Screening sheets that contain zirconium for a target effective electron mass

Calculations with PBEsol in the unnamed code are carried out on 8 sheets that contain zirconium, one at a time, to find one with an effective electron mass of 0.500 mₑ, within 0.010 mₑ. The following table gives the band gap of each candidate, taken from previous calculations.

| candidate | band gap (eV) |
|---|---|
| ZrSeS | 0.41 |
| Zr4BrN4Cl3 | 1.78 |
| Zr8IBrN8Cl6 | 1.77 |
| ZrS3 | 1.00 |
| ZrHf2TiS8 | 0.58 |
| Zr4IN4Cl3 | 1.76 |
| ZrTiS6 | 0.54 |
| ZrTiSnS6 | 0.73 |

Earlier results for sheets that contain zirconium show that those with a larger band gap mostly have a smaller effective electron mass. This relation is used to guide the choice of candidates. The first calculation is carried out for Zr4BrN4Cl3 and yields an effective electron mass of 0.316 mₑ. As the result is too low, a candidate with a smaller band gap is taken next. For ZrS3 (1.00 eV), the calculation gives 0.503 mₑ. This is the crystal that was sought, and the search concludes here.